The question is at which biaxial strain in the (10-10) plane the volume per atom of TiC (P6_3/mmc) reaches 12.269 Å³, within 0.020 Å³. We answer it with PET-OMat-S calculations in UPET 0.3.1. Any run has to use one of -2, -1, 0, +1 and +2 %. Settings in between are not available.

The first calculation is at 0 %, and it gives 12.174 Å³. The value so far is too low. Since stretching a crystal usually gives it more volume, the next setting to try is +2 %, and it gives 12.384 Å³. A linear estimate through the last two runs points to about +0.9 %. We run the nearest setting, +1 %, and obtain 12.280 Å³. This is close enough to 12.269 Å³, within the tolerance. The search ends after three runs.